Screening crystals of four elements for a target effective electron mass

The question here is which of 9 crystals of four elements has an effective electron mass of 0.496 mₑ, to within 0.020 mₑ. I calculated the effective electron mass of the candidates one after another with MS2, using VASP. I took the crystal structures from earlier relaxations performed with r2SCAN. The minimum direct gap of every candidate is known from earlier calculations and is given in the following table.

| candidate | structure | minimum direct gap (eV) |
|---|---|---|
| RbSn2N3O12 | R-3 | 3.22 |
| Zn6Te4SeS | C222 | 1.32 |
| ZrHfSn2O8 | Pm | 3.29 |
| RbSn2As3O12 | R-3 | 3.11 |
| LaLu2YO6 | P4/mmm | 1.31 |
| YScAlN3 | C2/m | 1.36 |
| RbSn2Sb3O12 | R-3 | 2.24 |
| ZnCd6Te6Se | Cm | 0.91 |
| RbSn2P3O12 | R-3 | 4.29 |

Earlier results for crystals of four elements show that those with a larger minimum direct gap mostly have a larger effective electron mass. I used this trend to guide the choice of candidates.

1. I began with ZrHfSn2O8 and found an effective electron mass of 0.458 mₑ.
2. This is too low, so I turned to a crystal with a larger minimum direct gap: RbSn2P3O12, whose minimum direct gap is 4.29 eV. It gave 0.510 mₑ.

This matches the target of 0.496 mₑ within the tolerance, so the search ended here after two runs.